Finding a target mean nearest-neighbour distance among crystals that contain germanium

Here we have 14 crystals that contain germanium. We want one whose mean nearest-neighbour distance is 2.366 Å, give or take 0.030 Å. The runs use SOGGA in VASP, one candidate at a time. The table gives the known mean atomic mass of each candidate.

| candidate | structure | mean atomic mass (u) |
|---|---|---|
| NiPdGe | P-62m | 79.25 |
| ZrGe2 | Cmcm | 78.83 |
| Ni2Pd4Ge3 | Amm2 | 84.55 |
| Ge3Te2Se | P-3m1 | 92.01 |
| GeO2 | rutile | 34.88 |
| IrGe | Pnma | 132.43 |
| CdGeAs2 | I-42d | 83.72 |
| CoCu2GeSe4 | I-42m | 71.82 |
| CaCu2GeSe4 | I-42m | 69.46 |
| Hf2SiGeO8 | I-4m2 | 48.81 |
| Pd2Ge | P-62m | 95.16 |
| CdGeAsP | I2_12_12_1 | 72.73 |
| Ni2Ge | P-62m | 63.34 |
| Ni5PdGe3 | Amm2 | 68.64 |

For crystals that contain germanium, earlier results link mean atomic mass and mean nearest-neighbour distance. Where the mean atomic mass is higher, the mean nearest-neighbour distance is mostly larger too. This helps us pick candidates.

1. We begin with CaCu2GeSe4 and obtain 2.440 Å.
2. This is too high. So we pick a crystal with a lower mean atomic mass: Ni2Ge, with 63.34 u. It gives 2.363 Å.

It is within the tolerance, so the search ends with this crystal.